For BiSbTe3 (P3m1), the pressure is sought at which the band gap equals 0.28 eV within a tolerance of 0.01 eV. The calculations use r2SCAN+D3(BJ) in VASP 6.6.1. At settings other than 0, 0.5, 1 and 2 GPa, no runs could be done.

Starting at 0 GPa, one obtains 0.42 eV. The value from the first run is too high, and that run used the extreme setting. Accordingly, the search continues on the one remaining side with 1 GPa, which gives 0.34 eV. A linear estimate from the last two results places the target near 1.75 GPa. The run is made at 2 GPa, the closest available setting, and yields 0.28 eV. The deviation from the target is now within the tolerance, and the search is concluded.